Goal: a mean nearest-neighbour distance of 3.00 Å ± 0.01 Å for Pb4Te2SeS (Pmm2), by varying the biaxial strain in the (010) plane. Calculations: PET-OMAD-S, UPET 0.3.1. Runs are possible only at -1.6, -0.8, 0, +0.8 and +1.6 %.

The run at +0.8 % comes out at 3.05 Å. So far the value is too high, and stretching a crystal usually moves its atoms apart. This points to -0.8 %, giving 3.02 Å.

Drawing a straight line through the last two results gives roughly -1.87 %. The closest setting, -1.6 %, yields 3.00 Å. This matches 3.00 Å within the tolerance. The search ends after three runs.